The question addressed was which of 11 crystals of three elements would have a Young's modulus of 70.7 GPa with a tolerance of 2.0 GPa. Calculations with Stillinger-Weber in LAMMPS were performed on one candidate at a time. For each candidate, the volume per atom obtained in earlier calculations is listed in the table that follows.

\begin{tabular}{lr}
\hline
candidate & volume per atom (Å³) \\
\hline
Zn5Te3Se2 (I-4m2) & 26.2 \\
HgCdSe2 (Pmn2\_1) & 27.9 \\
Hg4TeS3 (I-42m) & 27.0 \\
Hg6Se5S (P3m1) & 27.6 \\
Zn3Te2S (I-4m2) & 25.5 \\
Cd4SeS3 (P3m1) & 25.5 \\
Cd4HgS5 (I-4) & 24.9 \\
Zn5Hg3S8 (P3m1) & 21.7 \\
Zn3Te2Se (I-4m2) & 26.5 \\
CdHgS2 (P-4m2) & 25.0 \\
Hg7Se2S5 (R3m) & 25.9 \\
\hline
\end{tabular}

The choice of candidates was guided by earlier results for crystals of three elements, in which the Young's modulus was mostly lower where the volume per atom was larger.

For Zn3Te2S, the first candidate, the calculated Young's modulus was 77.7 GPa.

Being too high, the result led to the choice of Zn5Te3Se2, a crystal with a larger volume per atom of 26.2 Å³, which yielded 76.5 GPa.

To lower the result, a candidate with a larger volume per atom was selected, namely Hg4TeS3 (27.0 Å³). It gave 56.1 GPa.

By a linear estimate from the two latest results, the target corresponds to a volume per atom of about 26.4 Å³. The closest remaining candidate, Zn3Te2Se at 26.5 Å³, yielded 71.9 GPa.

This result identified the crystal that had been sought, after four runs.